## Setting the in-plane stress of WMo2N3 (P-6m2) by means of biaxial strain in the (11-20) plane

The task is to find the biaxial strain in the (11-20) plane at which the in-plane stress of WMo2N3 (P-6m2) reaches -9.231 GPa, within 2.000 GPa. Calculations with PBEsol in VASP answer this. Calculations are available only at -2, -1, +1 and +2 %.

The starting point is +1 %. There the value is 7.648 GPa.

A result that is too high calls for a change of setting. The change is chosen because more stretching needs more tensile stress. -2 % is taken next. It yields -17.006 GPa.

A straight line through the last two runs reaches the target at about -1.1 %. The nearest available setting is -1 %. It gives -8.342 GPa.

The tolerance is met. The search took three runs in total.